Calculations with PBEsol in SIESTA determine the share of O replaced by S at which the density of Li2SnO3 (Cmc2_1) comes to 3.06 g/cm³, within 0.06 g/cm³. The choice of setting is restricted to 0, 16.7, 66.7, 83.3 and 100 %.

First run: 66.7 %, with 3.27 g/cm³. Since the result is too high and the direction is not yet known, a second run at 16.7 % follows, giving 3.89 g/cm³. The last two runs, joined by a straight line, reach the target at about 84 %. The run at 83.3 %, the nearest setting, yields 3.04 g/cm³. This meets the target within the tolerance, and no further runs are needed.